## Finding a match in substitution energy among antimony-doped crystals

I wanted one of 14 antimony-doped crystals with a substitution energy of 3.928 eV, within 0.200 eV. The candidates were calculated one by one with PBEsol in the unnamed plane-wave code.

Here is the distance to the site's neighbours for each candidate, taken from earlier calculations:

```
candidate    crystal structure                             defect  mean distance to neighbours (Å)
HgSn2Pb3Se6                P-1         Sb-doped, cell of 36 atoms                             2.91
MgSiO3                    C2/c         Sb-doped, cell of 60 atoms                             1.99
ScInS2                P6_3/mmc         Sb-doped, cell of 32 atoms                             2.95
GaAs                  wurtzite         Sb-doped, cell of 48 atoms                             2.59
Cd6Se5S                     R3         Sb-doped, cell of 24 atoms                             2.82
NbBr2O                       –  Sb-doped, sheet, cell of 32 atoms                             2.15
GeSn                       R3m         Sb-doped, cell of 30 atoms                             2.74
PtN2                      Pa-3         Sb-doped, cell of 48 atoms                             2.15
Ti3PbO7                 P2_1/m         Sb-doped, cell of 44 atoms                             2.26
PtGeSe2S2                    –  Sb-doped, sheet, cell of 36 atoms                             2.65
CoPtO2                    R-3m         Sb-doped, cell of 28 atoms                             2.03
Th2Sn3Bi3                 R-3m         Sb-doped, cell of 32 atoms                             3.40
InP                   wurtzite         Sb-doped, cell of 36 atoms                             2.74
HfTi2VO8                    P2         Sb-doped, cell of 48 atoms                             2.01
```

For antimony-doped crystals, earlier results suggest that those with a larger distance to the site's neighbours mostly have a lower substitution energy. That helps narrow down which candidate to try.

The first candidate is Sb-doped MgSiO3, and its substitution energy comes out at 6.539 eV. Too high. Moving to a larger distance to the site's neighbours, the next candidate is Sb-doped GaAs (2.59 Å), which gives 0.576 eV. A straight-line fit to the last two points suggests a distance to the site's neighbours of about 2.25 Å. That makes Sb-doped Ti3PbO7 (2.26 Å) the best remaining pick, and it comes out at 0.912 eV. That's too low, so next is a crystal with a smaller distance to the site's neighbours: Sb-doped HfTi2VO8, at 2.01 Å. It gives 6.426 eV. Since the result is above the target, I picked a crystal with a larger distance to the site's neighbours, Sb-doped NbBr2O with 2.15 Å, and got 3.891 eV. It's within the tolerance, so this is the one. Total: five runs.